# In7Cu2Ag2Au (P2): setting the lattice parameter c by means of pressure

At which pressure does In7Cu2Ag2Au (P2) attain a lattice parameter c of 5.3878 Å, within a tolerance of 0.0060 Å? Calculations with PET-OMAD-S in UPET are used to answer this. The set of admissible settings is restricted to 0, 2, 4 and 6 GPa.

At 0 GPa, the starting point, the calculation returns 5.4704 Å.

The present value is too high. As pressure usually shortens the lattice parameters, the appropriate next setting is 2 GPa. The calculation at this setting gives 5.4239 Å.

Fitting a straight line to the two most recent runs gives an estimate of about 3.6 GPa. The nearest setting that can be used is 4 GPa, where the result is 5.3852 Å.

This result is within the tolerance, and the search ends after three runs.